## Thickness of a film with (110) faces as a handle on the electron affinity of Si2N2O (Cmc2_1)

What we want is the thickness of a film with (110) faces at which Si2N2O (Cmc2_1) has an electron affinity of 2.06 eV, give or take 0.01 eV. To find it, we run PBE0@PBE calculations in GPAW 26.7.0. Just so it's clear where the structures come from, they had been relaxed with PBEsol beforehand, not with the method used for these values. Before guessing, remember that the setting can only be 4.7, 9.4, 14.1 and 18.8 Å, because those are the runs we are able to do.

We start at 9.4 Å and get 2.17 eV.

Since the value is above the target and one run doesn't show the direction, we add a second run at 18.8 Å, which gives 2.06 eV. Close enough to 2.06 eV, and the search ends after two runs.